For GaN (zinc blende), the question is what biaxial strain in the (001) plane gives a mean nearest-neighbour distance of 1.9567 Å, within 0.0007 Å. Runs at different settings were calculated in VASP with PBEsol. Calculations can only be carried out at the following settings: 0, +0.8, +1.6 and +2.4 %.

A first run is made at +0.8 %, and it gives 1.9518 Å. At this stage the value is too low. Since stretching a crystal usually moves its atoms apart, the search moved to +2.4 %, and the calculation there gave 1.9613 Å.

The last two results suggest, using a straight line, that the target lies at about +1.63 %. The run at +1.6 %, the nearest available setting, gives 1.9565 Å. The result is within the tolerance, so the search is complete after three runs.